Goal: find, among 14 crystals of space group P3m1, a crystal whose maximum zone-centre phonon frequency without LO shift is 752.82 cm⁻¹ within 20.00 cm⁻¹. Calculations use r2SCAN+rVV10 in VASP, one candidate at a time. Volumes per atom for each candidate, from earlier calculations:

<table>
<tr><th>candidate</th><th>volume per atom (Å³)</th></tr>
<tr><td>MgCdHgSe3</td><td>27.901</td></tr>
<tr><td>GaInSb2</td><td>31.672</td></tr>
<tr><td>MgCdHgS3</td><td>24.424</td></tr>
<tr><td>Hf3Se5S</td><td>24.696</td></tr>
<tr><td>B2SbAs</td><td>15.836</td></tr>
<tr><td>BSb</td><td>18.218</td></tr>
<tr><td>Al4Se3S</td><td>24.183</td></tr>
<tr><td>ZrHfSeS3</td><td>23.232</td></tr>
<tr><td>Al2SbAs</td><td>25.930</td></tr>
<tr><td>Ga4TeSe2S</td><td>25.199</td></tr>
<tr><td>TiSiC2</td><td>11.625</td></tr>
<tr><td>Al3P2N</td><td>16.765</td></tr>
<tr><td>HgGeS</td><td>25.061</td></tr>
<tr><td>BAs</td><td>18.544</td></tr>
</table>

Previous data on crystals of space group P3m1 link a larger volume per atom to a lower maximum zone-centre phonon frequency without LO shift in most cases, and that steers which candidate comes next.

The search starts with B2SbAs, whose maximum zone-centre phonon frequency without LO shift comes out at 676.54 cm⁻¹. The result lies below the target, so the search moves to a smaller volume per atom. TiSiC2, at 11.625 Å³, gives 751.19 cm⁻¹. Close enough to 752.82 cm⁻¹. This crystal is the one, found after two runs.